# Finding the biaxial strain in the (001) plane that gives ZnInSiN3 (Cc) a wanted mean nearest-neighbour distance

Question: at what biaxial strain in the (001) plane is the mean nearest-neighbour distance of ZnInSiN3 (Cc) equal to 1.8582 Å, within 0.0010 Å? Method: PBEsol calculations with VASP. Keep in mind that runs can be done at -1.2, 0, +1.2 and +2.4 % and nowhere in between.

We start at 0 % and get 1.8484 Å. The value is too low. Since stretching a crystal usually moves its atoms apart, the next setting to try is +2.4 %, which gives 1.8673 Å. A linear estimate from the last two runs points to about +1.2 %, so we run at +1.2 %, the closest setting, and get 1.8588 Å. That is close enough to 1.8582 Å, so we stop.

All runs described so far are collected in the following table in the order of calculation.

| strain (%) | mean nearest-neighbour distance (Å) |
|---|---|
| 0 | 1.8484 |
| 2.4 | 1.8673 |
| 1.2 | 1.8588 |